We want the biaxial strain in the (001) plane at which the in-plane stress of SrCl2 (fluorite) comes to −1.021 GPa, give or take 0.200 GPa, and we are finding it with r2SCAN+D3(BJ)-ATM in the unnamed plane-wave code. We can carry out the calculations at -2, -1, +1 and +2 %, and at no other settings.

First up is the run at +2 %, which gives 1.605 GPa. Our current value is too high, and more stretching needs more tensile stress. That tells us which side to search, so the next setting was +1 %, giving 0.829 GPa. A linear estimate from the last two runs points to about −1.4 %. The nearest available setting is −1 %, and it gives −0.884 GPa. With that inside the tolerance, we can stop. The search used three runs altogether.